Here we search for the share of Sb replaced by Bi that gives V3Sb2 (R-3m) a density of states near the Fermi level of 0.808 states/eV per atom, within 0.007 states/eV per atom. Each run is a calculation with PBEsol in GPAW. For this question, the runs are limited to 0, 25, 50, 75 and 100 %. Other settings cannot be computed here.

Our first run is at 25 %. It gives 0.870 states/eV per atom. Since the value is too high and we do not yet know which way to go, we add a run at 75 %, which gives 0.944 states/eV per atom. We went the wrong way with the last step, so we switch to the other side and run at 0 %. This gives 0.809 states/eV per atom. That is close enough to the target of 0.808 states/eV per atom, so the search stops here after three runs.